Suppose we need the maximum zone-centre phonon frequency without LO shift of TiTe2 (CdI2 type) to be 274.1 cm⁻¹, to within 0.9 cm⁻¹. At which biaxial strain in the (0001) plane does that happen? Calculations with LDA in SIESTA can tell us. You cannot pick any value you like here. Runs are possible at 0, +1, +2 and +3 %, and at no other settings.

To begin, a run at +1 % yields 275.8 cm⁻¹. Since the result is too high and a single run cannot show the direction, we try +3 % next, which gives 266.8 cm⁻¹. The target lies between the results at +1 % and +3 %, so the next run is at +2 %, between the two. It gives 271.4 cm⁻¹. The search ends without a match. The target of 274.1 cm⁻¹ lies between the results for +1 % and +2 %, which are neighbouring settings, but neither result is within the tolerance. The closer one is +1 %, with 275.8 cm⁻¹. A straight line between the two results reaches the target at about +1.4 %.

To keep track of what we did, the next table gathers each run in the order it was made.

| strain (%) | max. phonon at Γ, no LO shift (cm⁻¹) |
|---|---|
| 1 | 275.8 |
| 3 | 266.8 |
| 2 | 271.4 |